For Sb2Te2Se (single layer), the biaxial strain in its plane is sought at which the mean nearest-neighbour distance comes to 2.9294 Å, within 0.0010 Å. Each run is a calculation with PBEsol in VASP. The set of settings at which calculations were possible is limited to -0.8, 0, +0.8 and +1.6 %.

The starting point is 0 %, for which the calculation returns 2.9360 Å. The search has so far produced a value that is too high. As stretching a crystal usually moves its atoms apart, the next run is made at -0.8 %, which returns 2.9287 Å.

This lies within the tolerance around the target of 2.9294 Å, and the search ends after two runs. Interpolating between the calculated points, a value of exactly 2.9294 Å would correspond to roughly -0.723 %.